## Search for the thickness of a film with (11-20) faces at which TiMoN2 (P-6m2) reaches a given work function

At which thickness of a film with (11-20) faces does the work function of TiMoN2 (P-6m2) reach 3.98 eV, within 0.01 eV? Calculations with PBE in CP2K answer this. All calculations use structures relaxed earlier with PBEsol. The available settings are 4.3, 5.7, 7.1 and 8.5 Å. Runs at other settings are not possible.

A first run at 7.1 Å yields 4.01 eV. The value is too high. With only one run the direction is unknown, so the next run probes 8.5 Å and gives 4.03 eV.

The last step moved away from the target, so 5.7 Å, in the opposite direction, is tried next. It gives 3.98 eV. The tolerance is met, which completes the search after three runs.